### Tuning of AlCuAg (P3m1) toward a target lattice parameter c by means of the pressure

Runs at different values of the pressure were performed with EAM in LAMMPS 22 Jul 2025 in order to bring the lattice parameter c of AlCuAg (P3m1) to 6.7342 Å, within 0.0080 Å. The settings accessible to the calculations are restricted to 0, 3, 6 and 9 GPa.

The initial run is performed at 9 GPa and gives 6.6337 Å.

Because pressure usually shortens the lattice parameters, and the current value is too low, the search was moved to 3 GPa. There, 6.7361 Å was obtained.

The target value, 6.7342 Å, is thus reached within the tolerance, and the search was stopped.